Using PBE+D3(BJ) in GPAW 26.7.0, we look for the pressure at which the mean nearest-neighbour distance of ZrSnSeS3 (P3m1) comes to 2.5682 Å, with a tolerance of 0.0020 Å. Our runs are limited to the settings 0, 1.5, 3, 4.5 and 6 GPa.

The first run, at 0 GPa, gives 2.5872 Å. The current value is too high, and pressure usually brings the atoms closer together. The next setting is therefore 1.5 GPa. It returns 2.5768 Å. Drawing a straight line through the last two results, we place the target at about 2.7 GPa. At 3 GPa, the nearest setting we can use, the result is 2.5674 Å. The result falls within the tolerance, so no further run is needed.